Among 10 crystals that contain nitrogen, one with a mean nearest-neighbour distance of 2.4944 Å to within 0.0100 Å is sought. Each candidate in turn is calculated with PET-MAD-S 1.6 in UPET. The following table gives the known mean atomic mass of every candidate.

```
candidate,structure,mean atomic mass (u)
HfNbN2,Cm,74.85
YIn4N5,I4/m,61.82
ScAl3N4,Pmm2,22.74
TiWN,Cm,81.90
AlIn2N3,I-4m2,49.77
Hf3TiN4,Cmmm,79.92
Ga4SbAs4N,R3m,71.43
In3Sb2N,P3m1,100.33
Nb2VN3,P-3m1,46.46
TiNb4C2N3,R-3m,48.55
```

Among crystals that contain nitrogen, a higher mean atomic mass has mostly gone together with a larger mean nearest-neighbour distance in earlier results, and the choice of candidates follows this trend.

First, Hf3TiN4 is calculated. Its mean nearest-neighbour distance comes out as 2.2236 Å.

Since the value is too low, In3Sb2N is chosen next for its higher mean atomic mass of 100.33 u. It yields 2.4973 Å.

This crystal meets the target, and the search ends after two runs.